To find the thickness of a film with (100) faces that gives LaHS (P4/nmm) an ionisation energy of 4.2 eV (within 0.1 eV), I ran the unnamed code with PBE at several settings. We can only run it at 4.1, 8.1, 12.2 and 16.3 Å.

I began with a run at 16.3 Å. It came out at 3.7 eV.

The value from the first run was too low, and that run already used an extreme setting. So the search can only go one way. 8.1 Å comes next and gives 4.2 eV.

This lies within the tolerance of the target. The search took two runs.